### Searching crystals of two elements for a target minimum direct gap

Goal: among 13 crystals of two elements, one with a minimum direct gap of 7.626 eV, within 0.200 eV. Candidates run one by one with PBE in Quantum ESPRESSO. All structures had been relaxed with PBEsol before these calculations.

The candidates, with mean atomic mass as already known:

```
candidate  structure  mean atomic mass (u)
Zr3N4          I-43d                 47.10
SiGe            P3m1                 50.36
Ga2O3           R-3c                 37.49
MgS         wurtzite                 28.18
SiGe            Ama2                 50.36
BaO        rock salt                 76.66
In2Te3          P6_1                122.49
Sn3N4         P6_3/m                 58.88
In2O3          P-3m1                 55.53
GeO2        P4_12_12                 34.88
ZrS2          Pca2_1                 51.78
BeO         wurtzite                 12.51
AlN        rock salt                 20.49
```

For crystals of two elements, earlier results link a higher mean atomic mass mostly to a smaller minimum direct gap, which guides the next choice.

1. Start with SiGe (Ama2). Its minimum direct gap is 0.434 eV.
2. The result is too low, so BeO follows, its mean atomic mass lower at 12.51 u. Result 7.674 eV.

7.674 eV for BeO meets the target of 7.626 eV, after two runs.